Target: a Poisson's ratio of 0.389 for Ag5Hg4 (I4/mmm), within 0.002. The share of Ag replaced by Pd is varied in MACE-MPA-0 runs with MACE 0.3.16. Runs are possible only at 20, 60, 80 and 100 %.

The first run, at 80 %, gives 0.378. That is too low, and one run does not show which way to go, so a second run follows at 100 %: 0.367.

From the last two runs, a straight line points to about 60 %. Running at the nearest setting, 60 %, gives 0.388. The result is within tolerance, which ends the search after three runs.

All runs described above, in the order they were made:

| share replaced (%) | Poisson's ratio |
|---|---|
| 80 | 0.378 |
| 100 | 0.367 |
| 60 | 0.388 |